The question addressed here is at which biaxial strain in the (0001) plane the mean nearest-neighbour distance of In4AsP3 (R3m) reaches 2.5783 Å, within 0.0010 Å, and it is answered by GFN1-xTB calculations in tblite. Calculations are available only at -2, -1, 0, +1 and +2 %, so the answer can be given only in terms of these settings.

The first run, at 0 %, gives 2.5861 Å. The present value is too high. Given that stretching a crystal usually moves its atoms apart, the appropriate step is towards -1 %, and the run at that setting returned 2.5788 Å. This falls within the tolerance around the target of 2.5783 Å, so the search closes after two runs.